Out of 8 crystals that contain zinc, the aim was to find one with a Young's modulus of 165.14 GPa, allowing 5.00 GPa. Candidates were calculated one after another with PBEsol in the unnamed plane-wave code. From earlier calculations, the mean nearest-neighbour distance was available for all candidates, as shown here.

| candidate | structure | mean nearest-neighbour distance (Å) |
|---|---|---|
| Li2ZnSiS4 | Pmn2_1 | 2.21 |
| ZnAg2GeTe2Se2 | P1 | 2.52 |
| TiZn3NiSiO8 | R3m | 1.83 |
| Zn4TeSe3 | P3m1 | 2.46 |
| ZnCdHg4S6 | Cm | 2.44 |
| Zn2Cd2SeS3 | R3m | 2.42 |
| Zn2Cd3Te5 | R3m | 2.71 |
| MgHf2ZnO6 | R3 | 2.03 |

The choice was guided by earlier results for crystals that contain zinc: among them, a larger mean nearest-neighbour distance mostly came with a lower Young's modulus. We began with Zn2Cd2SeS3 and obtained 61.02 GPa. The last value fell short of the target, so TiZn3NiSiO8, with its smaller mean nearest-neighbour distance of 1.83 Å, was calculated next, giving 172.09 GPa. Since the last result was too high, a candidate with a larger mean nearest-neighbour distance was taken. For MgHf2ZnO6 (2.03 Å), 163.92 GPa was obtained. With the value inside the tolerance around the target of 165.14 GPa, this crystal was the answer, found after three runs.